We want the shear strain between [110] and [001] that brings the maximum zone-centre phonon frequency without LO shift of BaZrO3 (cubic perovskite) to 513.7 cm⁻¹, give or take 0.8 cm⁻¹. Calculations with PBEsol, run in VASP, are used to find it. We can run at 0, +1.5, +3 and +4.5 % and at no other settings.

First run at +3 %: 516.1 cm⁻¹.
That is too high, and one run does not show which way to go, so a second run is made at +4.5 %. It gives 520.0 cm⁻¹.
The last two runs, joined by a straight line, point to roughly +2.1 %. Running at +1.5 %, the nearest available, gives 512.1 cm⁻¹.
Search ends without a match. The target of 513.7 cm⁻¹ falls between the results for +1.5 % and +3 %, adjacent settings, and both miss by more than the tolerance. Best available: +1.5 %, giving 512.1 cm⁻¹. Linear interpolation puts the target at roughly +2.1 %.